We want the strain along [100] under uniaxial stress at which the volume per atom of InAlSb2 (P-4m2) reaches 32.169 Å³, within 0.010 Å³, and we find it with PET-MAD-S 1.6 calculations in UPET 0.3.1. We can only run calculations at -1, -0.5, 0, +0.5 and +1 %, so those are the settings we have to work with.

Running first at 0 %, we get 32.125 Å³. Right now we are too low. Here the physics helps: stretching a crystal usually gives it more volume. That points us to +0.5 %, which gives 32.193 Å³. We end up stuck between 0 % and +0.5 %. They are neighbours, and 32.169 Å³ lies between their results, yet neither is within the tolerance. +0.5 % comes closest with 32.193 Å³. A straight line between the two puts the target at roughly +0.32 %.